One of 15 crystals of three elements is wanted whose band gap is 0.99 eV within 0.10 eV. The band gap comes from HSE06+D3 runs in VASP, one crystal per run. The volume per atom of each candidate is known from earlier calculations:

```
candidate   structure  volume per atom (Å³)
MgAl2Se4         R-3m                24.065
WMoSe4          P-6m2                20.233
H4SeC7           Pbca                11.876
Bi2Te2Se         R-3m                32.578
Zr2Se3S         P-3m1                25.312
AlGa3Te10          P1                32.678
H3C4S          P2_1/c                11.985
Mo2SeS3            Pm                18.277
Sb3As5Se12         Pm                25.982
ZrCu2Cl6          R-3                24.415
Sb2TeSe2          R3m                28.532
H6C8O            P2_1                 9.810
Al2Si4O11         P-1                13.069
GaHgCl4           P-1                29.393
C4S3Cl4           P-1                22.631
```

Guide for the choice: in earlier results for crystals of three elements, the band gap was mostly smaller where the volume per atom was larger.

Al2Si4O11 comes first and gives 6.15 eV. Since that is too high, AlGa3Te10, with a larger volume per atom of 32.678 Å³, is next. Result: 0.97 eV. This crystal is the one sought, and the search ends here.